# On the thickness of a film with (0001) faces required for a given ionisation energy of SnO2 (P3_121)

The aim was an ionisation energy of 8.93 eV for SnO2 (P3_121), to within 0.02 eV, by adjusting the thickness of a film with (0001) faces. The calculations used HSE06@PBE in GPAW 26.7.0. The crystal structures had been relaxed with PBE before these calculations. Please keep in mind that only 6.4, 8.5, 10.6 and 12.8 Å can be computed. Intermediate settings are not accessible.

At 6.4 Å, the calculation gives 9.38 eV.
With the first run at the end of the available range giving a value that is too high, all remaining settings lie on one side of it. Of these, 10.6 Å is tried next and gives 8.88 eV.
The target lies between the results at 6.4 Å and 10.6 Å, so the next run was at 8.5 Å, between the two. It gave 8.94 eV.
With the result inside the tolerance, the search stops at this point.